### Matching a target density within crystals that contain copper

A crystal is sought among 9 crystals that contain copper whose density lies within 0.08 g/cm³ of 7.69 g/cm³. The candidates are calculated in turn with SevenNet-l3i5, run in SevenNet. The mean atomic mass of each candidate is known beforehand. The values are:

| candidate | structure | mean atomic mass (u) |
|---|---|---|
| MnCu3O4 | Fmmm | 38.70 |
| TiCuSb | P6_3/mmc | 77.72 |
| InCuSn | P3m1 | 99.03 |
| Zr3Cu3PdSi2 | P-62m | 69.66 |
| ZnCu2SnO4 | P-3m1 | 46.90 |
| AlCu2Ag | P2/m | 65.49 |
| FeCuP | P-62m | 50.12 |
| GaCoCuSb | Pmc2_1 | 78.49 |
| ZnCu3O4 | Pmm2 | 40.00 |

The choice is guided by a trend seen in earlier results for crystals that contain copper: where the mean atomic mass is higher, the density is mostly higher.

The first candidate is FeCuP. Its density comes out as 7.00 g/cm³. This is too low, so a crystal with a higher mean atomic mass is taken next: AlCu2Ag, with 65.49 u. It gives 7.66 g/cm³. The search ends here after two runs: this crystal meets the target.